### Exercise: finding a wanted basal-plane phonon-limited resistivity at 300 K among crystals of space group I4/mmm that contain copper

Problem: which of 14 crystals of space group I4/mmm that contain copper has a basal-plane phonon-limited resistivity at 300 K of 31 μΩ cm, within 1 μΩ cm? We calculate the basal-plane phonon-limited resistivity at 300 K one candidate at a time, with r2SCAN in the unnamed code. Earlier calculations provide one number per candidate, the Drude plasma energy. The table shows them.

```
candidate  Drude plasma energy (eV)
Nb3Cu2                          5.0
CuPd3                           5.1
NiCu3                           6.2
ZrCu2Si2                        2.9
Ta3Cu2                          4.6
CuPd2                           6.3
Cu3Pt                           6.6
V3Cu2                           3.9
Cu3Ge                           7.3
CuPt3                           5.0
AlCu3                           8.6
Al3Cu                          10.6
CuAg3                           9.0
SrCu2Ge2                        5.9
```

Earlier results give us a guide for crystals of space group I4/mmm that contain copper. In them, the Drude plasma energy and the basal-plane phonon-limited resistivity at 300 K mostly move in opposite directions. So a higher Drude plasma energy points to a lower basal-plane phonon-limited resistivity at 300 K.

The search begins with CuPd2, which gives 5 μΩ cm.

That value is too low. A lower Drude plasma energy should help, so we try V3Cu2 (3.9 eV). The result is 31 μΩ cm.

The tolerance is met. We have found the crystal after two runs.